This section searches for the share of Te replaced by Se that gives Te (Pm-3m) a mean nearest-neighbour distance of 2.8997 Å, within 0.0090 Å, using PBEsol in GPAW. In this workflow the setting can take the values 0, 25, 62.5, 75 and 100 % and nothing in between.

A first run at 62.5 % yields 2.9244 Å.
This is above the target, and one run does not show which way to go, so a second run is made at 25 %. It gives 3.0575 Å.
A linear estimate based on the last two runs points to about 69 %. At 75 %, the closest setting available, we obtain 2.8774 Å.
The target of 2.8997 Å lies between the results for 62.5 % and 75 %, which are neighbouring settings, but neither result is within the tolerance. The closer of the two is 75 %, with 2.8774 Å. A straight line between the two results reaches the target at about 69 %.